**Finding a suitable density among crystals that contain zirconium**

The question addressed here is which of 11 crystals that contain zirconium reaches a density of 8.020 g/cm³, allowing a deviation of 0.200 g/cm³. Candidates were calculated singly with PW91 in SIESTA 5.4.2.

Each candidate is listed below together with its known mean atomic mass.

| candidate | structure | mean atomic mass (u) |
|---|---|---|
| ZrTi2SnO8 | Pmm2 | 36 |
| ZrRuN2 | P-6m2 | 55 |
| ZrTi7N4 | Cm | 40 |
| ZrMoN2 | P-6 | 54 |
| Zr2CN | R-3m | 52 |
| Ba2ZrTiO6 | P4mm | 51 |
| ZrSi2 | Cmcm | 49 |
| Sr3ZrSn2O9 | Cmmm | 49 |
| ZrSi2GeO8 | C2 | 29 |
| ZrHfCuP | P2_1/m | 91 |
| Zr2Si3GeN8 | Pm | 32 |

Earlier results for crystals that contain zirconium show that those with a higher mean atomic mass mostly have a higher density. This tendency guides the choice of the next candidate. The search begins with ZrTi2SnO8, which gives 5.451 g/cm³. To raise the result, a candidate with a higher mean atomic mass is needed. ZrRuN2, at 55 u, gives 8.114 g/cm³. This crystal meets the target within the tolerance and is the one sought.